## The minimum direct gap of crystals that contain germanium: looking for a match

The task is to find, among 16 crystals that contain germanium, one whose minimum direct gap equals 3.6 eV to within 0.1 eV. Candidates are calculated one after another with PBE, using CP2K. Before these calculations, the structures were relaxed with a different method, PBEsol. As a guide, the following table gives the mean atomic mass of each crystal, already known.

```
candidate   structure  mean atomic mass (u)
Si2GeC3          P3m1                    27
Si7GeC8          P3m1                    23
GeSnTe2           R3m                   112
SiGe5N8            Pm                    36
Si2GeN4           R3m                    26
ZrHfGe2O8        Pmm2                    45
SiGe2CN4O2         P1                    27
HfSi4GeN8         I-4                    34
SiGe2SnO8        Cmmm                    35
Cs2GeSnBr6       P4/m                    94
CdGe2SnN4          Cm                    54
HfSi4GeN8          Pm                    34
Ge3Sn3N8           R3                    49
ZnGe2SnN4          Cm                    48
Si4Ge5Sn           Cm                    59
Si3Ge             R3m                    39
```

Earlier results for crystals that contain germanium show that those with a higher mean atomic mass mostly have a smaller minimum direct gap, and this guides the choice among the candidates.

Calculated first, SiGe2SnO8 has a minimum direct gap of 1.8 eV. With the value below the target, Si7GeC8 is chosen for its lower mean atomic mass of 23 u. Its result is 3.6 eV. This crystal fulfils the requirement, and no further candidates need to be examined.